Screening crystals that contain arsenic for a target longitudinal speed of sound

The question was which of 12 crystals that contain arsenic had a longitudinal speed of sound of 4.489 km/s, within 0.060 km/s. The longitudinal speed of sound was calculated with PET-OMat-S+D3(BJ) in UPET 0.3.1, one candidate at a time.

For each candidate, the mean nearest-neighbour distance was available from previous calculations, as the table shows.

```
candidate            mean nearest-neighbour distance (Å)
Al3As2P (P6_3mc)                                    2.41
Al2GaSbAs2 (P3m1)                                   2.49
Ga3AlAs4 (P-43m)                                    2.46
Ga12BiSb2As3P6 (P1)                                 2.41
InAs (zinc blende)                                  2.65
GaBAsN (Amm2)                                       1.68
Al3SbAs2 (C222)                                     2.50
MgZnSi2As4 (I-4)                                    2.40
In5As4P (Cm)                                        2.61
GaAl3As4 (P-43m)                                    2.46
Ga5As4P (Cm)                                        2.42
Al2In5As6P (Imm2)                                   2.56
```

Among crystals that contain arsenic, a larger mean nearest-neighbour distance had mostly gone with a lower longitudinal speed of sound in earlier results. The choice of candidates followed this trend. For MgZnSi2As4, the first candidate, the longitudinal speed of sound was 5.271 km/s. This was too high, so a crystal with a larger mean nearest-neighbour distance was taken next: InAs, whose mean nearest-neighbour distance was 2.65 Å. It gave 4.003 km/s. A linear estimate from the last two results placed the target near a mean nearest-neighbour distance of 2.55 Å. The closest remaining candidate was Al2In5As6P, with 2.56 Å, which gave 4.452 km/s. This crystal was therefore the one sought, and the search ended after three runs.